This search concerns Ti8CN3 (P2/m) and its volume per atom. The target is 12.44 Å³, with a tolerance of 0.01 Å³. The setting to vary is the strain along [010] under uniaxial stress, and the runs use PBEsol in VASP 6.6.1. The only settings that can be computed are 0, +1.5, +3 and +4.5 %.

At 0 %, the first run gives 12.24 Å³. The current value is too low. From physics, stretching a crystal usually gives it more volume. The search therefore moves to +3 %. This run gives 12.44 Å³. This value is close enough to 12.44 Å³. The search ends after two runs.